**Matching a required defect formation energy within a set of point defects in crystals that contain aluminium**

Calculations with PBE+D3(BJ) in the unnamed plane-wave code were run on one candidate at a time to find which of 11 point defects in crystals that contain aluminium had a defect formation energy of 1.635 eV, within 0.080 eV. Earlier calculations had already given maximum shift of a host atom for every candidate. These values are listed below.

| candidate | crystal structure | defect | max. shift of a host atom (Å) |
|---|---|---|---|
| Al3Ga5Se8 | P3m1 | Se vacancy (site 6 of 8), cell of 47 atoms | 0.4 |
| AlCl3 | C2/m | Cl vacancy (site 2 of 2), +2.4% biaxial strain in the (001) plane, cell of 31 atoms | 0.2 |
| Al2SeS | P-6m2 | S-on-Al antisite (next to 1 Al and 3 Se), cell of 72 atoms | 0.6 |
| AlB2PN2 | Cm | N vacancy (next to 2 B), cell of 35 atoms | 0.6 |
| AlInSe2 | Cm | Se vacancy (site 1 of 6), cell of 35 atoms | 0.6 |
| Al4Se3S | P3m1 | Al vacancy (site 2 of 4), cell of 31 atoms | 1.2 |
| Al8Se7S | Cm | Se vacancy (site 3 of 7), cell of 31 atoms | 0.3 |
| Al6Se5S | Cm | Al vacancy (site 6 of 6), cell of 35 atoms | 1.2 |
| Al2TeSe | R3m | Al interstitial, cell of 53 atoms | 1.6 |
| Al2GaInN4 | P-42m | In vacancy, cell of 31 atoms | 0.1 |
| NaAlTe2 | Amm2 | Al-on-Te antisite (4-fold site), cell of 36 atoms | 0.1 |

In earlier results for point defects in crystals that contain aluminium, a lower defect formation energy was mostly found where the maximum shift of a host atom was larger. This trend guided the search. The search began with the In vacancy in Al2GaInN4, whose defect formation energy came out as 5.877 eV. The result was above the target, so the next candidate had a larger maximum shift of a host atom. This was the Al interstitial in Al2TeSe (1.6 Å), which gave 1.604 eV. The tolerance was met with this crystal, and the search ended.